### Candidate search for a given transverse speed of sound among crystals of space group P3m1

Which of 15 crystals of space group P3m1 has a transverse speed of sound of 1.52 km/s, within 0.08 km/s? The transverse speed of sound is calculated with LDA in CP2K for one candidate at a time.

For each candidate the mean atomic mass is known in advance:

| candidate | mean atomic mass (u) |
|---|---|
| Zn2HgSeS2 | 79.07 |
| Cd4TeSeS2 | 90.04 |
| Ga3AsP2 | 57.67 |
| ZnCdSe2 | 83.93 |
| AlGaInAs3 | 72.72 |
| ZnCdTe2 | 108.25 |
| InAlN2 | 42.45 |
| Cd2HgTe3 | 134.70 |
| AlIn2AsP2 | 65.58 |
| Al2GaIn3P6 | 54.50 |
| Si3Ge2Sn | 58.04 |
| Al2GaSbAs2 | 65.88 |
| GaAlN2 | 31.18 |
| AlIn2Sb2As | 95.84 |
| In3AsP2 | 80.22 |

Among crystals of space group P3m1, a higher mean atomic mass mostly goes with a lower transverse speed of sound, according to earlier results. The search uses this.

1. The first candidate is Al2GaIn3P6, with a transverse speed of sound of 3.17 km/s.
2. Too high. Next is AlIn2Sb2As, with the higher mean atomic mass of 95.84 u, giving 2.21 km/s.
3. The last two results, joined by a straight line, place the target near a mean atomic mass of 125.55 u. Cd2HgTe3, with 134.70 u, is closest of those left. Result: 1.48 km/s.

This crystal matches the target of 1.52 km/s. The search ends after three runs.